How we set the mean nearest-neighbour distance of TiO2 (I4_1/amd) by changing the share of Ti replaced by Hf

The question was at which share of Ti replaced by Hf the mean nearest-neighbour distance of TiO2 (I4_1/amd) would reach 2.015 Å, within 0.010 Å, and we answered it with PBEsol calculations in Quantum ESPRESSO. Only the settings 0, 25, 50, 75 and 100 % are admissible for the calculations.

We opened with a run at 25 %. It returned 1.933 Å. That was too low, and from one run we could not tell which way to move, so we ran a second one at 50 %. It gave 1.974 Å. The linear estimate from the last two runs put the target at about 75 %, so we went to 75 %, the nearest available setting. That gave 1.996 Å. Going by a straight line through the two latest results, the target sat at roughly 97 %. The closest setting on offer was 100 %, which came out at 2.046 Å. In the end no setting worked. The target of 2.015 Å lay between the results for 75 % and 100 %, which were neighbours, but neither result fell within the tolerance. The closer one was 75 %, with 1.996 Å. A straight line between the two results reached the target at about 85 %.